Among 12 crystals of three elements, we look for one with a band gap of 6.051 eV, within 0.100 eV. We calculate candidates one by one with r2SCAN in Quantum ESPRESSO. The structures come from an earlier relaxation with PBE. Our starting point is the mean atomic mass of each candidate, listed below.

```
candidate	mean atomic mass (u)
HfTiO4 (I-4m2)	48
Li2AgF3 (P-3m1)	30
Mg2PBr (P3m1)	40
TiSi5C6 (P3m1)	22
TaVO5 (I4mm)	45
MgZn3O4 (Pm)	36
PtIrW2 (Pmm2)	189
Ni6WMo (P-6m2)	79
TiNbN2 (P-6m2)	42
PH4F (P6_3mc)	9
Y2ZnRh (P4/mmm)	87
BaReO3 (cubic perovskite)	74
```

The choice follows a trend seen in earlier results for crystals of three elements. Those with a higher mean atomic mass mostly have a smaller band gap. We start with TiNbN2, whose band gap comes out at 0.000 eV. We need a higher value, so we choose PH4F, with a lower mean atomic mass of 9 u. Its result is 6.012 eV. This is the crystal we are looking for, so the search stops here.